### Search over share of S replaced by Se for a wanted lattice parameter c of GeSnS4 (I-4)

The aim was to find the share of S replaced by Se at which the lattice parameter c of GeSnS4 (I-4) reached 10.024 Å, within 0.040 Å. Calculations with PBEsol in VASP were used to answer this. Only the settings 0, 25, 50, 75 and 100 % were available for the runs.

Starting at 50 %, the calculated value was 9.745 Å. The value was below the target. Since one run gave no direction, a second run followed at 0 %, giving 9.405 Å.

A straight line through the last two runs reached the target at about 91 %. The nearest setting available was 100 %, which gave 10.107 Å. Since the target fell between the values at 50 % and 100 %, 75 % was chosen next. It gave 9.916 Å. The target of 10.024 Å fell between the results of 75 % and 100 %, two neighbouring settings, and neither result was within the tolerance. The search therefore ended without a match. Of the two, 100 % came closest, with 10.107 Å. Interpolating linearly between the two results gave an estimate of about 89 % for the target.